Finding the biaxial strain in the (11-20) plane at which Si6SnC7 (R3m) reaches a target density

This search varies the biaxial strain in the (11-20) plane for Si6SnC7 (R3m) until its density comes within 0.01 g/cm³ of 3.88 g/cm³. Each run uses PBE in VASP. Runs are possible only at -2, -1, 0, +1 and +2 %.

At 0 %, the first result is 3.90 g/cm³.
Because stretching a crystal usually lowers its density, a value that is too high calls for a step toward +1 %. That run yields 3.84 g/cm³.
No setting reaches 3.88 g/cm³ within the tolerance. 0 % and +1 % are neighbours, and their results bracket the target, but neither lies within the tolerance. The closest is 0 %, with 3.90 g/cm³. A straight line between the two results reaches 3.88 g/cm³ at about +0.3 %.